I need the share of Te replaced by S at which Zn2TeSe (P2) has a mean nearest-neighbour distance of 2.5143 Å, with a tolerance of 0.0070 Å. To find it I ran PBEsol calculations in the unnamed code at several settings. For this check, calculations are possible at 0, 33.3, 66.7 and 100 % only, and I cannot add intermediate settings.

My first setting was 33.3 %, which gives 2.4583 Å. The value is below the target. With only one point I cannot tell which way to move, so I ran a second calculation at 100 %, which gives 2.3779 Å.

The change went the wrong way, so the next setting is 0 %, on the opposite side. It yields 2.5188 Å. That is within tolerance, so I stopped there. By interpolation, the setting for exactly 2.5143 Å is close to 2.5 %.